The question here is which of 9 crystals of two elements has an elastic constant C44 of 328.2 GPa, within 5.0 GPa. The elastic constant C44 is calculated with PBE in the unnamed plane-wave code, one candidate at a time.

For reference, these are the mean nearest-neighbour distances of the candidates, known from earlier calculations:

```
candidate  structure  mean nearest-neighbour distance (Å)
GeO2          rutile                                1.899
InMo7          Im-3m                                2.768
Na2Te       P6_3/mmc                                3.187
EuO        rock salt                                2.531
Si2Sn           P3m1                                2.490
AgAu7          Fm-3m                                2.938
BN          wurtzite                                1.567
BaSe       rock salt                                3.329
FePd            R-3m                                2.682
```

The choice was guided by earlier results for crystals of two elements, where those with a larger mean nearest-neighbour distance mostly had a lower elastic constant C44.

I started with FePd, which gave 56.4 GPa. Too low, so the search moved to a smaller mean nearest-neighbour distance. The next candidate, BN with 1.567 Å, gave 330.0 GPa. Since that is close enough to 328.2 GPa, this crystal is the one the search was meant to find, and the search ends after two runs.